For NaRhO2 (R-3m), the biaxial strain in the (11-20) plane is sought at which a Poisson's ratio of 0.268 is obtained, with a tolerance of 0.001. All runs were carried out with PBEsol in Quantum ESPRESSO. Only the settings 0, +1, +2 and +3 % could be sampled in the runs.

The initial run is performed at 0 % and gives 0.272. A value that was too high was obtained at the extreme setting used first, so that only one side of the range was left to be searched. The calculation with +1 % gave 0.268. This is within the tolerance of the target, 0.268, and the search was ended after two runs.